Calculations with PBEsol in VASP 6.6.1 are used to find the pressure at which YSb (rock salt) has a mean nearest-neighbour distance of 3.0012 Å, within 0.0040 Å. No settings other than 0, 2, 4 and 6 GPa can be used for runs.

At 0 GPa, a value of 3.0591 Å is obtained in the first run. The value obtained so far is too high. Since pressure usually brings the atoms closer together, 4 GPa was run next, and 3.0035 Å was obtained. The tolerance is met, and the search is concluded after two runs.